Out of 12 crystals that contain chromium we seek one whose density is 3.918 g/cm³ to within 0.200 g/cm³, computing the density for one candidate at a time with PBE in VASP. The following table lists the candidates with their mean atomic mass, which is known beforehand.

```
candidate   structure  mean atomic mass (u)
NaCrSe2          R-3m                 58.23
CrSb2          I4/mcm                 98.51
CrGa2Fe        P4/mmm                 61.82
CrW4             R-3m                157.47
NbVCrN3         P-62c                 39.64
CrCuS2            R3m                 44.92
NbCr4MoC6       P-6m2                 39.08
CaCrO4       I4_1/amd                 26.01
Mn3Cr3Ge2       P-6m2                 58.26
ZrTiCr2N4      P4/mmm                 37.39
Mg2CrFe        P4/mmm                 39.11
CrMo2TeO12       I4mm                 35.22
```

The choice of candidates is guided by a trend seen in earlier results for crystals that contain chromium: where the mean atomic mass is higher, the density is mostly higher as well. The first candidate is CrCuS2, with a density of 4.525 g/cm³. Since the value is too high, the next crystal should have a lower mean atomic mass. The choice is NbCr4MoC6, at 39.08 u, and it yields 7.019 g/cm³. NbCr4MoC6 takes the value further from the target, not closer, which shows that the mean atomic mass is only part of the picture. The search carries on. Because the last result exceeds the target, CaCrO4 is taken next for its lower mean atomic mass of 26.01 u. Its result is 3.050 g/cm³. A linear estimate from the last two results places the target near a mean atomic mass of 28.87 u. The closest remaining candidate is CrMo2TeO12, with 35.22 u, which yields 3.910 g/cm³. This value satisfies the tolerance, and the search among the crystals stops with this one.